At what strain along [001] under uniaxial stress is the volume per atom of Ba3Ti2SnO9 (Amm2) 13.70 Å³, to within 0.02 Å³? We find out with PBE calculations in VASP. Runs are possible only at 0, +0.8, +1.6 and +2.4 %.

At +0.8 %, the first result is 13.65 Å³. The value so far is too low. Since stretching a crystal usually gives it more volume, the next run uses +1.6 %. It gives 13.73 Å³. The search ends without a match. The target of 13.70 Å³ lies between the results for +0.8 % and +1.6 %, two neighbouring settings, yet both miss by more than the tolerance. +1.6 % comes closest and gives 13.73 Å³. Linear interpolation puts the target at about +1.30 %.